**Searching point defects in crystals that contain arsenic for a given defect formation energy**

This page records a search among 10 point defects in crystals that contain arsenic for a defect formation energy of 3.0 eV (tolerance 0.1 eV). Each candidate was calculated individually with PET-OMAD-S+D3(BJ) as implemented in UPET 0.3.1.

The outward shift of the neighbours of each candidate is known from earlier calculations and is listed in the table below.

```
candidate     crystal structure                                                                                      defect  mean outward shift of neighbours (Å)
Ca3Ag3AsP2                P-62m                                                                Ag vacancy, cell of 26 atoms                                -0.030
Sb2As2Te3Se3                R3m                                                  Sb vacancy (site 1 of 2), cell of 29 atoms                                -0.148
Ga3AlAs4                   P3m1                                           Al-on-Ga antisite (site 1 of 3), cell of 32 atoms                                 0.002
In2AsP                     Pmm2                                           As-on-In antisite (site 4 of 6), cell of 24 atoms                                -0.067
PtSbAs                    P2_13                                                         Sb-on-As antisite, cell of 48 atoms                                 0.091
Ga4As3P                    Amm2  P-on-Ga antisite (next to 4 As), −1.5% biaxial strain in the (001) plane, cell of 48 atoms                                -0.058
AlIn5As6                     Cm                                           As-on-In antisite (site 1 of 5), cell of 36 atoms                                -0.078
AlGa2AsP2                  P3m1                                                                As vacancy, cell of 23 atoms                                -0.249
Ga2AsP                      R3m                                         Ga vacancy (next to 1 As and 3 P), cell of 27 atoms                                -0.315
AlGa2As3                     Cm                                           Ga-on-Al antisite (site 1 of 2), cell of 24 atoms                                -0.001
```

Within point defects in crystals that contain arsenic, the outward shift of the neighbours and the defect formation energy have mostly moved in opposite directions in earlier results, those with a larger outward shift of the neighbours having a lower defect formation energy. The next candidate is chosen accordingly.

The value obtained for the Ga-on-Al antisite in AlGa2As3, the starting candidate, is 0.2 eV.

The next candidate is the As vacancy in AlGa2AsP2, selected for its smaller outward shift of the neighbours of -0.249 Å, since the previous value was too low. Its result is 3.0 eV.

Since the value is within the tolerance, this crystal is identified as the one sought, and no further candidates need to be examined.